# Which of the crystals of space group R3m that contain selenium has the wanted minimum optical phonon frequency

We want a crystal with a minimum optical phonon frequency of 21.8 cm⁻¹, to within 2.0 cm⁻¹, from a list of 11 crystals of space group R3m that contain selenium. The calculations, with Stillinger-Weber in LAMMPS, go one candidate at a time.

The mean atomic mass needs no new calculation, since it is known for every candidate. Here it is.

```
candidate    mean atomic mass (u)
Hg7Se2S5                      123
Zn3CdSe3S                      72
Zn3Cd2Se4S                     77
Hg5Te4Se                      159
Cd4HgSe4S                     100
HgCdSe2                       118
Zn3Cd2Te4Se                   101
Zn5Te2SeS2                     73
ZnHgSe2                       106
Zn3HgTe3Se                    107
ZnCdSe2                        84
```

In earlier results for crystals of space group R3m that contain selenium, the mean atomic mass and the minimum optical phonon frequency have mostly moved in opposite directions, so that a higher mean atomic mass meant a lower minimum optical phonon frequency. The search follows this trend.

The calculation for HgCdSe2, the first candidate, gives 58.8 cm⁻¹.

The result is above the target. Turning to a crystal with a higher mean atomic mass, we pick Hg5Te4Se (159 u) and get 21.9 cm⁻¹.

The calculation for Hg5Te4Se gives 21.9 cm⁻¹, close enough to 21.8 cm⁻¹, and the search ends after two runs.